Adjusting the pressure to set the maximum zone-centre phonon frequency without LO shift of LaYO3 (P3m1)

Using PET-OMat-S in UPET, we seek the pressure for which the maximum zone-centre phonon frequency without LO shift of LaYO3 (P3m1) comes to 488 cm⁻¹, allowing a tolerance of 1 cm⁻¹. Runs were possible at 0, 2.5, 5, 7.5 and 10 GPa and at no other settings, which limits the question to these points.

The search opens with a run at 7.5 GPa, which gives 501 cm⁻¹. The result lies above the target, and with only one run the direction is unknown, so a second run follows at 10 GPa, giving 508 cm⁻¹.

Following a linear estimate of about 2.9 GPa from the last two runs, we take the closest available setting, 2.5 GPa, which gives 488 cm⁻¹. The value is therefore acceptable, and the search concludes after three runs in total.